The question addressed here is which strain along [001] under uniaxial stress gives KTaO3 (cubic perovskite) a density of 6.94 g/cm³, to within 0.01 g/cm³. Runs are carried out with rVV10 in Quantum ESPRESSO 7.5. It should be borne in mind that the workflow permits runs at -4.5, -3, -1.5 and 0 % alone.

The search begins at -1.5 %, where the value is 6.90 g/cm³. It is known that stretching a crystal usually lowers its density. With the present value too low, the search therefore moves to -3 %, which returns 6.97 g/cm³. Between the adjacent settings -3 % and -1.5 % the result crosses 6.94 g/cm³, but neither result is within tolerance, so no available setting qualifies. The closest is -3 % (6.97 g/cm³). Interpolating linearly between them gives an estimate of about -2.4 %.